# Finding the right biaxial strain in the (0001) plane for a target mean nearest-neighbour distance of WMoC2 (P6_3/mmc)

We want to find the biaxial strain in the (0001) plane at which WMoC2 (P6_3/mmc) has a mean nearest-neighbour distance of 2.1885 Å, to within 0.0010 Å. The calculations use PET-OMat-S in UPET. Only the settings -1.5, -0.75, 0, +0.75 and +1.5 % can actually be computed here.

Our first calculation is at 0 %, and it gives 2.2012 Å.

We are too high at the moment. Recall that stretching a crystal usually moves its atoms apart. Following that, we try -1.5 % next, which gives 2.1879 Å. That is within the tolerance, so the search ends here after two runs.